Which of these 15 films that contain tin reaches a surface energy of 1.5 J/m² (within 0.1 J/m²)? We check one candidate after another with PBEsol calculations in GPAW 26.7.0. From previous calculations, we already know the mean nearest-neighbour distance of every candidate. They are listed below.

| candidate | crystal structure | film | mean nearest-neighbour distance (Å) |
|---|---|---|---|
| SnO2(001) | rutile | 4.8 Å | 1.97 |
| MgSnN2(11-20) | R3m | 5.1 Å | 1.99 |
| Ge2Sn3Pb(010) | Imm2 | 20.1 Å | 2.71 |
| SrSnP(100) | P4/nmm | 10.8 Å | 2.63 |
| Ge2SnSe3(010) | Cm | 4.0 Å | 2.59 |
| CuAuSnBi(11-20) | P3m1 | 4.4 Å | 2.58 |
| Si2Ge2SnC(100) | Imm2 | 5.4 Å | 2.17 |
| CuAgPdSn(100) | Pmn2_1 | 4.5 Å | 2.66 |
| CuAu2Sn(110) | P4mm | 5.0 Å | 2.72 |
| AuSn(11-20) | NiAs type | 6.5 Å | 2.80 |
| Mg2Cu2SnSb(100) | Pmn2_1 | 6.5 Å | 2.61 |
| SnPb2Se3(11-20) | P-3m1 | 4.3 Å | 2.77 |
| CdSn2As2(11-20) | R-3m | 8.1 Å | 2.69 |
| ZnSnN2(11-20) | P3m1 | 3.4 Å | 1.93 |
| TiFe2Sn(110) | Heusler | 6.3 Å | 2.53 |

The choice is guided by a trend seen in earlier results for films that contain tin: the ones with a larger mean nearest-neighbour distance mostly have a lower surface energy.

We start with SnO2(001), which gives 2.2 J/m².

That is too high, so we pick a crystal with a larger mean nearest-neighbour distance next: Si2Ge2SnC(100), whose mean nearest-neighbour distance is 2.17 Å. It gives 0.8 J/m².

From the last two results, a straight line suggests a mean nearest-neighbour distance of about 2.07 Å. Among the remaining crystals, MgSnN2(11-20) with 1.99 Å is closest. It gives 1.5 J/m².

The result falls inside the tolerance, so this crystal is the one we were after.